Question: what share of Sb replaced by As gives Ga2SbP (P-4m2) a mean nearest-neighbour distance of 2.41 Å, within 0.01 Å? Runs at several settings with r2SCAN in the unnamed code answer it. Possible runs are restricted to the settings 0, 33.3, 66.7 and 100 %.

We start at 33.3 % and obtain 2.44 Å. This is too high, and one run does not show which way to go, so a second run is made at 66.7 %. It gives 2.41 Å. The result falls within the tolerance. No further runs are needed.